# The pressure needed for a given lattice parameter a of H2C4SN (P2_1/c)

At which pressure does the lattice parameter a of H2C4SN (P2_1/c) reach 3.6831 Å, within 0.0200 Å? Calculations with r2SCAN+D3(BJ) in the unnamed code answer the question. Calculations are available only at 0, 1.5, 3, 4.5 and 6 GPa.

The search begins at 0 GPa, which gives 3.8366 Å. So far the value is too high. It is known that pressure usually shortens the lattice parameters, and this points to 3 GPa as the next setting. The calculation there gives 3.5747 Å.

A straight line through the last two runs reaches the target at about 1.8 GPa. The nearest available setting is 1.5 GPa, which gives 3.6768 Å. The result is within the tolerance, and with that the search is complete after three runs.

For reference, the runs are summarized below in the order in which they were performed.

<table>
<tr><th>pressure (GPa)</th><th>a (Å)</th></tr>
<tr><td>0</td><td>3.8366</td></tr>
<tr><td>3</td><td>3.5747</td></tr>
<tr><td>1.5</td><td>3.6768</td></tr>
</table>